## A search among crystals of space group Pmm2 for a crystal with a given electron–phonon coupling constant

Among 13 crystals of space group Pmm2, we seek one whose electron–phonon coupling constant equals 0.454 within 0.020, evaluating the candidates one after another with PBEsol in the unnamed plane-wave code. The Drude plasma energy of each candidate is known from earlier calculations and is listed in the following table.

```
candidate  Drude plasma energy (eV)
AgIrW2                         4.77
HfNbN2                         4.13
PtIrWMo                        5.45
PtRuW2                         5.54
Ag3Au                          8.18
Cu3Au                          7.70
AuPd3                          4.90
AlCuRh2                        5.44
Mo2SiC                         4.45
TaMoN2                         4.80
VWC2                           4.98
AlCuRu2                        4.88
InAu3                          7.54
```

Since earlier results for crystals of space group Pmm2 show a higher Drude plasma energy mostly accompanying a smaller electron–phonon coupling constant, the search among them relied on this tendency. The search starts with PtRuW2, for which the electron–phonon coupling constant is 0.641. Since the result lies above the target, we turn to a crystal with a higher Drude plasma energy, namely InAu3 (7.54 eV), which yields 0.452. That places it within the tolerance, and the search concludes after two runs.